The biaxial strain in the (111) plane that gives Zn3BeTe4 (P-43m) a chosen maximum zone-centre phonon frequency without LO shift

At which biaxial strain in the (111) plane does the maximum zone-centre phonon frequency without LO shift of Zn3BeTe4 (P-43m) reach 409.1 cm⁻¹? A deviation of 0.2 cm⁻¹ is allowed. The runs use r2SCAN in the unnamed code. The settings at which a calculation may be performed are restricted to -0.75, 0, +0.75 and +1.5 %.

The first result is 410.1 cm⁻¹. It comes from the run at 0 %.

The value is too high. With one run, the direction is open. A second run at −0.75 % yields 421.0 cm⁻¹.

The value moved away from the target. The direction must change. A run at +0.75 % gives 409.6 cm⁻¹.

The result came closer to the target. The next run moves further, to +1.5 %. It yields 409.2 cm⁻¹.

This result is within the tolerance. In total the search used four runs.

The next table gathers the runs. Each row is one run, in the order it was made.

| strain (%) | max. phonon at Γ, no LO shift (cm⁻¹) |
|---|---|
| 0 | 410.1 |
| −0.75 | 421.0 |
| 0.75 | 409.6 |
| 1.5 | 409.2 |